For NbWMo2Se3S5 (single layer), we look for the biaxial strain in its plane that brings the density of states near the Fermi level to 0.45 states/eV per atom, within 0.01 states/eV per atom. Each run uses PBE in Quantum ESPRESSO. We can only run calculations at -2, -1, 0, +1 and +2 %, so those are the settings we have to work with.

At -1 %, our first calculation gives 0.39 states/eV per atom.

That is too low, and one run doesn't tell us which way to go, so we try -2 % next, which gives 0.45 states/eV per atom. We are within the tolerance now, so we can stop. In total it takes two runs.